Calculations with r2SCAN in VASP 6.6.1 were used to find the share of S replaced by Te giving NbW3Se4S4 (single layer) a lattice parameter a of 6.8673 Å, within 0.0200 Å. Runs were possible only at the following settings: 0, 25, 50, 75 and 100 %.

A first run at 100 % gave 6.9428 Å.

After the first run at an extreme setting gave a value that was too high, the search was limited to settings on one side. The result for 50 % was 6.7530 Å.

From the last two runs, a linear estimate pointed to about 80 %. At 75 %, the nearest setting available, the result was 6.8621 Å.

The value lay within the tolerance, which ended the search.

Each run described above appears below, in the order in which it was made.

```
share replaced (%)   a (Å)
100                 6.9428
50                  6.7530
75                  6.8621
```